## Setting the longitudinal speed of sound of Mn3Cu3Sn2 (Amm2) through the choice of share of Cu replaced by Au

Using MACE with MACE-MPA-0, we change the share of Cu replaced by Au for Mn3Cu3Sn2 (Amm2) until its longitudinal speed of sound lies within 0.050 km/s of 3.904 km/s. Only 0, 33.3, 66.7 and 100 % are available as settings for the runs.

At 100 %, the first result is 2.839 km/s.

With the starting setting at one end of the range giving too low a value, all remaining candidates lie on one side. Running 66.7 % gives 3.288 km/s.

From a straight line through the last two points, the target lies at about 21 %. At 33.3 %, the nearest available setting, the run gives 3.585 km/s.

The value moved toward the target without reaching it. Going further, to 0 %, gives 3.905 km/s.

The result is close enough to 3.904 km/s, and the search ends here.

Interpolation between runs puts the exact value of 3.904 km/s at about 0.1 %.